Tuning V2W2Te3S5 (Cm) to a target mean nearest-neighbour distance by way of the biaxial strain in the (100) plane

This search looks for the biaxial strain in the (100) plane that brings the mean nearest-neighbour distance of V2W2Te3S5 (Cm) to 2.4407 Å, within 0.0020 Å, using r2SCAN+D3(BJ) in the unnamed code. We can run at -2.4, -1.2, 0, +1.2 and +2.4 %, nothing in between.

The first run, at +2.4 %, gives 2.4592 Å. Next run: +1.2 %, chosen because the value is too high and stretching a crystal usually moves its atoms apart. It gives 2.4502 Å.

By a straight line through the last two points, the target lies at about -0.1 %. The run at 0 %, the closest setting available, gives 2.4420 Å. Target reached within the tolerance after three runs, so no further runs are needed.